**Searching crystals of three elements for a chosen band gap**

Calculations with PBE0 in VASP 6.6.1 search 12 crystals of three elements for a band gap of 3.830 eV, within 0.100 eV, one candidate at a time. Before these calculations, the crystal structures had been relaxed with PBE.

Each candidate's mean atomic mass is known in advance, as the following table shows.

| candidate | structure | mean atomic mass (u) |
|---|---|---|
| K5Sr2Bi3 | I4/mmm | 99.8 |
| Si3GeO8 | P2/m | 23.7 |
| AgSbO3 | R-3c | 55.5 |
| NaCuO2 | C2/m | 29.6 |
| ScInN2 | P-4m2 | 46.9 |
| Zn6Se5S | Cm | 68.3 |
| ZnSnAs2 | P-4m2 | 83.5 |
| Mg2SeS | P3m1 | 39.9 |
| Nb2Pd3Se8 | Pbam | 87.4 |
| Al2AsP | P-4m2 | 40.0 |
| In2PN | P-4m2 | 68.7 |
| SrSnO3 | Pnma | 50.9 |

For crystals of three elements, earlier results link a higher mean atomic mass to a smaller band gap in most cases, and the search relies on this link.

1. For the first candidate, Mg2SeS, the calculation gives 4.429 eV.
2. Too high, so we pick a crystal with a higher mean atomic mass. The choice is SrSnO3, at 50.9 u, which gives 3.846 eV.

This crystal fits the target of 3.830 eV, and the search concludes after two runs in total.